Tuning HfTaSi (Amm2) to a wanted lattice parameter b by varying the share of Hf replaced by Y

At what share of Hf replaced by Y does HfTaSi (Amm2) reach a lattice parameter b of 3.5295 Å, to within 0.0030 Å? Calculations with PET-OMat-S in UPET 0.3.1 can settle this. The choice is limited to 0, 8.33, 12.5 and 25 %, so any answer has to be one of those.

Starting at 0 %, the run gives 3.5013 Å. The first run already used the setting at the end of the range, and the value came out too low. That leaves only the settings on one side to try, so the next run was 8.33 %. It gave 3.5175 Å. The linear estimate through the last two runs is about 14.5 %. Running the nearest setting, 12.5 %, gives 3.5306 Å. That is within the tolerance, so the search stops here.